## Biaxial strain in the (001) plane as a means of setting the density of NiPdGe2 (P2_1/m)

At what biaxial strain in the (001) plane does the density of NiPdGe2 (P2_1/m) reach 8.41 g/cm³, within 0.01 g/cm³? We answer this with PBE calculations in VASP 6.6.1. Runs are limited to -1, -0.5, 0, +0.5 and +1 %, and no intermediate settings are available.

At 0 %, the starting point, the result is 8.47 g/cm³. Physically, stretching a crystal usually lowers its density. As the value so far is too high, the next run was made with +1 %, which yields 8.41 g/cm³. This agrees with the target of 8.41 g/cm³ within the tolerance, and the search ends after two runs.